The question considered here is which biaxial strain in the (001) plane gives BaZr2PbO6 (Pmm2) a maximum zone-centre phonon frequency without LO shift of 757.38 cm⁻¹, to within 3.00 cm⁻¹. It is answered with PBEsol calculations carried out in VASP. The set of settings at which calculations were possible is limited to -3, -2, -1 and 0 %.

The first calculation, at 0 %, gives 711.72 cm⁻¹.
A value that is too low at an extreme setting leaves only one direction open. Accordingly, -2 % was examined next, and it gave 757.32 cm⁻¹.
Since this agrees with the target of 757.38 cm⁻¹ to within the tolerance, the search concludes after two runs.